I looked for a crystal among 9 crystals of space group R3m with an effective hole mass of 2.77 mₑ within 0.10 mₑ, calculating one candidate at a time with MS2 in GPAW. Structure relaxation was done earlier, with r2SCAN.

Previous calculations provide the band gap for all candidates, as follows:

```json
[
  {"candidate": "CdPbTe2", "band gap (eV)": 1.004},
  {"candidate": "CsClO3", "band gap (eV)": 5.861},
  {"candidate": "AlTlAsP", "band gap (eV)": 0.490},
  {"candidate": "CdSnTe2", "band gap (eV)": 0.664},
  {"candidate": "RbClO3", "band gap (eV)": 5.757},
  {"candidate": "NaGeNO", "band gap (eV)": 0.736},
  {"candidate": "HfTiPb2O6", "band gap (eV)": 2.793},
  {"candidate": "NaCNO", "band gap (eV)": 4.824},
  {"candidate": "KClO3", "band gap (eV)": 5.613}
]
```

Among crystals of space group R3m, a larger band gap has mostly gone with a larger effective hole mass in earlier results. That guided the choice here.

For CdPbTe2, the first candidate, the result is 0.48 mₑ.

Too low. I moved to a larger band gap with NaCNO (4.824 eV), which gives 2.35 mₑ.

A linear estimate through the last two results puts the band gap at about 5.682 eV. The nearest remaining crystal, KClO3 at 5.613 eV, gives 2.84 mₑ.

That meets the target of 2.77 mₑ, and the search stops after three runs.